**Search over strain along [001] under uniaxial stress for a chosen volume per atom of Al3InAs4 (P-43m)**

At what strain along [001] under uniaxial stress does the volume per atom of Al3InAs4 (P-43m) come to 25.11 Å³ within 0.01 Å³? I determined this with PBE calculations in CP2K. The available runs cover 0, +0.75, +1.5 and +2.25 % and nothing in between.

My first calculation is at +1.5 %. It gives 25.05 Å³.

At this point the value was too low, and it is known that stretching a crystal usually gives it more volume. Following that, I tried +2.25 %, which gave 25.11 Å³.

This lies close enough to the target of 25.11 Å³, and I stopped after two runs.